**Screening crystals that contain magnesium for a target elastic constant C13**

This study searches among 12 crystals that contain magnesium for one with an elastic constant C13 of 24 GPa, to within 3 GPa, calculating candidates one by one with MACE-MPA-0 in MACE 0.3.16. Earlier calculations provide the formation energy for every candidate. These values are collected in the following table.

```
candidate	structure	formation energy (eV/atom)
Sr2Mg3As2O2	I4/mmm	-1.728
CaMgPt3O8	R3m	-1.425
Li7Mg	P-6m2	-0.014
Mg4Bi2O	I4/mmm	-0.891
MgGeSbN	P3m1	-0.216
LaMgNO	P4/mmm	-1.795
MgGeO3	R32	-2.225
CaMgZr2P4	P4/mmm	-0.986
Mg2ZnCdO4	P4/mmm	-1.959
LiMgH2	P4/mmm	-0.065
Mg2Pb3As3	P4mm	0.006
CaMgS2	R-3m	-1.775
```

In earlier results for crystals that contain magnesium, candidates with a higher formation energy have mostly had a lower elastic constant C13. This is used here to narrow the choice.

Starting with CaMgPt3O8, we obtain 69 GPa.

Since the last result is too high, MgGeSbN is chosen next for its higher formation energy of −0.216 eV/atom. The calculation gives 22 GPa.

Its result matches the target of 24 GPa within the tolerance, so the search stops after two runs with this crystal.